**Finding the pressure that gives Re (hcp) a chosen lattice parameter a**

The question is at which pressure the lattice parameter a of Re (hcp) reaches 2.7106 Å, within 0.0020 Å. Calculations with LDA in Quantum ESPRESSO 7.5 answer it. Values can be obtained at 0, 5, 10 and 15 GPa, but not in between.

A first run is made at 0 GPa. The result is 2.7361 Å.
The next run uses 5 GPa and gives 2.7252 Å. This choice follows from the last result, which was too high, and from the fact that pressure usually shortens the lattice parameters.
A straight line through the last two points crosses the target at about 11.7 GPa. The run at 10 GPa, the nearest setting, gives 2.7148 Å.
The last step went the right way, but not far enough. The next run is at 15 GPa, further on. It gives 2.7051 Å.
The best available setting is 10 GPa, with 2.7148 Å. It is not within the tolerance of the target, 2.7106 Å. The target falls between the results of the neighbouring settings 10 GPa and 15 GPa. Interpolating linearly between them gives about 12.2 GPa.